Uniaxial stress of CdTe (zinc blende) as a function of strain along [110] under uniaxial stress

Target: a uniaxial stress of 0.846 GPa for CdTe (zinc blende), within 0.090 GPa. Setting varied: strain along [110] under uniaxial stress. Method: PBE in GPAW. Values are available at -2.4, -1.2, +1.2 and +2.4 %. Other settings have no entries.

The search begins at −2.4 %, with a result of −0.955 GPa. The current value is too low. The next setting is +1.2 %, because more stretching needs more tensile stress. The result is 0.454 GPa. A linear estimate places the target at about +2.2 %. So the next run is at +2.4 %, which gives 0.892 GPa. This is close enough to 0.846 GPa. The search is complete.